The objective was a minimum direct gap of 4.741 eV (tolerance 0.005 eV) for KCl (CsCl type), adjusted through the thickness of a film with (110) faces. Runs were done in SIESTA with PBEsol. Only the settings 7.9, 10.6, 13.2 and 15.9 Å were available for runs.

A first calculation at 13.2 Å returned 4.723 eV. This was too low. With only one run, the direction was not yet known, so a second run was made at 15.9 Å. It gave 4.738 eV. That value lay within the tolerance, and the search was closed.